Using PET-OMAD-S in UPET, I calculate the heat capacity at 300 K of one candidate at a time, looking among 11 crystals that contain silicon for a value of 17.2 J/(K·mol of atoms) within 0.2 J/(K·mol of atoms).

Earlier calculations supply the following volumes per atom for the candidates.

```
candidate      structure  volume per atom (Å³)
ZrSiO             P4/nmm                 12.99
ZrNiSi              Pnma                 14.59
Si7Ge                R3m                 20.32
YScSi2O7              C2                 12.11
NiSi2           fluorite                 13.08
VCoSi       half-Heusler                 12.87
Si3GeO8             Cmmm                  8.24
ScZrNi4Si4          Cmmm                 13.48
LaAlSi            I4_1md                 22.25
SnSiO4               I-4                 17.80
CaSi2           I4_1/amd                 19.95
```

Among crystals that contain silicon, a larger volume per atom has mostly gone with a higher heat capacity at 300 K in earlier results. This guides which candidate I try next.

1. The search begins with ScZrNi4Si4, with a heat capacity at 300 K of 22.1 J/(K·mol of atoms).
2. Above the target, so the next candidate should have a smaller volume per atom. Si3GeO8, at 8.24 Å³, gives 15.1 J/(K·mol of atoms).
3. Below the target, so the next candidate should have a larger volume per atom. YScSi2O7, at 12.11 Å³, gives 17.1 J/(K·mol of atoms).

This crystal meets the target, which ends the search after three runs.